Looking for the right formation energy among crystals that contain carbon

Goal: find, among 8 crystals that contain carbon, a crystal with a formation energy of −0.62 eV/atom, within 0.04 eV/atom. We run RPA@r2SCAN in VASP 6.6.1 on one candidate at a time. Before any of this, the crystal structures were relaxed using r2SCAN+D3(BJ). Here's the mean atomic mass of each candidate, which we already know:

```
candidate  structure  mean atomic mass (u)
CS2           rutile                  25.4
SeCO             R3m                  35.7
SiP2C         Pmn2_1                  25.5
TeCO             R3m                  51.9
Se2C          rutile                  56.7
SiCN2         Pmn2_1                  17.0
CSO              R3m                  20.0
CO2           rutile                  14.7
```

For crystals that contain carbon, a higher mean atomic mass has mostly gone with a higher formation energy in earlier results, so that's a useful guide here.

1. First up is SiP2C: 0.38 eV/atom.
2. Too high. Next is CO2, whose mean atomic mass is lower at 14.7 u, and it gives −1.38 eV/atom.
3. Fitting a straight line through the last two results, we'd want a mean atomic mass of roughly 19.4 u. CSO comes closest among the rest at 20.0 u. It gives −0.60 eV/atom.

So the search stops here: this crystal is the one, found after three runs.